### Target mean nearest-neighbour distance in crystals of space group Pm-3m: candidate search

Target: a mean nearest-neighbour distance of 2.3930 Å, within 0.0100 Å, among 8 crystals of space group Pm-3m. Candidates are calculated one at a time with r2SCAN+rVV10 in the unnamed plane-wave code.

Candidates and their known mean atomic mass:

```
candidate  mean atomic mass (u)
Sc3AlO                       36
Sc3InO                       53
VO                           33
Sc3GaO                       44
Mg3ZnO4                      25
In4Se3S                      91
Na3LiF4                      19
SbO                          69
```

The choice relies on earlier results for crystals of space group Pm-3m: where the mean atomic mass is higher, the mean nearest-neighbour distance is mostly larger.

First candidate: Sc3GaO. Its mean nearest-neighbour distance is 2.3415 Å. Below target. Sc3InO, whose mean atomic mass is higher at 53 u, gives 2.3931 Å. This crystal matches the target of 2.3930 Å. The search ends after two runs.